Among 13 crystals that contain hafnium, we look for one with an elastic constant C11 of 475.76 GPa, within 10.00 GPa. We calculate candidates one by one with PET-OMAD-S in UPET 0.3.1.

The table lists the mean nearest-neighbour distance of every candidate, taken from earlier calculations.

```
candidate       structure  mean nearest-neighbour distance (Å)
HfTiWC3              P3m1                                 2.19
Hf2Nb3N5             R-3m                                 2.20
Zr3Hf2C5             R-3m                                 2.32
Hf3Ta2Nb2N7           R3m                                 2.20
Zr2HfNbN4           P-6m2                                 2.23
Zr5Hf              P6/mmm                                 2.95
HfN             rock salt                                 2.25
LaHfN2               R-3m                                 2.34
HfZnCu2Se4            I-4                                 2.42
HfZnAu2           Heusler                                 2.81
HfInAu       half-Heusler                                 2.77
HfMo3N4             P-3m1                                 2.18
Hf3NbN4              R-3m                                 2.23
```

The choice follows a trend seen in earlier results for crystals that contain hafnium. Those with a larger mean nearest-neighbour distance mostly have a lower elastic constant C11. We begin the search with Hf3Ta2Nb2N7 and obtain 446.81 GPa. That is too low, so we turn to a crystal with a smaller mean nearest-neighbour distance: HfMo3N4, with 2.18 Å. It gives 482.21 GPa. So this is the crystal we want. The search takes two runs in total.